Calculations with PET-OMat-S+D3(BJ) in UPET are used to find the pressure that brings the lattice parameter a of HfGeO4 (P-4m2) to 3.40 Å, within 0.01 Å. Calculations can be done at 0, 4, 8 and 16 GPa and at no other setting.

The first run, at 0 GPa, gives 3.43 Å.

It is known that pressure usually shortens the lattice parameters. With the current value too high, the search continues at 8 GPa, which yields 3.40 Å. This agrees with 3.40 Å to within the tolerance, and the search is complete.